ZrTa2Nb3N6 (C2/m): finding the right pressure for a target volume per atom

We want the volume per atom of ZrTa2Nb3N6 (C2/m) at 10.477 Å³, within 0.020 Å³, and need the pressure that gets us there. Method: PBEsol, program: CP2K. The available settings are limited to 0, 4, 8 and 12 GPa, and the answer must be sought among these.

The first run, at 0 GPa, gives 10.774 Å³. The value so far is too high. Since pressure lowers the volume per atom, the next run uses 4 GPa, which gives 10.642 Å³. A straight line through the last two runs hits the target at about 9.0 GPa. The nearest available setting is 8 GPa, which gives 10.520 Å³. The last step went the right way but not far enough, so we went on to 12 GPa. It gives 10.405 Å³. The target of 10.477 Å³ falls between the results for 8 GPa and 12 GPa, two neighbouring settings, but neither is within the tolerance. The closest is 8 GPa, at 10.520 Å³. A straight line between the two results reaches 10.477 Å³ at about 9.5 GPa.

All runs so far, in the order we ran them:

```
pressure (GPa),volume per atom (Å³)
0,10.774
4,10.642
8,10.520
12,10.405
```